The task is to find, among 12 films that contain phosphorus, a crystal whose work function is 4.65 eV within 0.10 eV. Each candidate is computed in turn with PBEsol in SIESTA 5.4.2.

Here are the candidates together with their mean nearest-neighbour distance, taken from earlier calculations.

```
candidate        crystal structure                    film  mean nearest-neighbour distance (Å)
Li2AgP(0001)              P6_3/mmc                  11.5 Å                                2.510
TaP(11-20)                 WC type                  11.6 Å                                2.489
In2BAsP2(100)                I-4m2                   7.6 Å                                2.298
CrP(100)                         –   8 Å, P at the surface                                2.287
BaMn2P2(101)                     –   7 Å, P at the surface                                2.428
LuScPCl(11-20)                 R3m                   5.7 Å                                2.579
Cs2TiPCl(11-20)              P-6m2                   8.5 Å                                2.979
NiSi2P3(100)                  Imm2                  10.5 Å                                2.228
HfCu2P2(10-11)               P-3m1                   8.6 Å                                2.327
BaMn2SbP(101)                    –  7 Å, Sb at the surface                                2.490
Cr3SbP2(001)                     –  9 Å, Sb at the surface                                2.353
CaCo2AsP(101)                    –   7 Å, P at the surface                                2.328
```

Earlier results for films that contain phosphorus show that those with a larger mean nearest-neighbour distance mostly have a smaller work function. This guides the choice of the next candidate.

1. The first candidate is Cs2TiPCl(11-20), whose work function comes out as 1.65 eV.
2. As the value falls short of the target, the next candidate should have a smaller mean nearest-neighbour distance. This is BaMn2SbP(101), at 2.490 Å, which gives 4.16 eV.
3. Drawing a straight line through the last two points suggests a mean nearest-neighbour distance of roughly 2.395 Å. We take BaMn2P2(101), with 2.428 Å, and obtain 3.76 eV.
4. Contrary to expectation, BaMn2P2(101) takes us further from the target, a sign that mean nearest-neighbour distance is not all that counts. We continue searching. To bring the value up, the next candidate has a smaller mean nearest-neighbour distance: CrP(100) (2.287 Å). It returns 4.94 eV.
5. By a straight line through the two latest results, the target lies near a mean nearest-neighbour distance of 2.322 Å. Trying HfCu2P2(10-11) (2.327 Å) gives 5.23 eV.
6. Against the rule of thumb, the result for HfCu2P2(10-11) moved away from the target, so mean nearest-neighbour distance is not all that counts. The search continues. To bring the result down, the search picks a crystal with a larger mean nearest-neighbour distance: Cr3SbP2(001) (2.353 Å). It gives 4.65 eV.

Here we have found the crystal in question, and no further run is needed.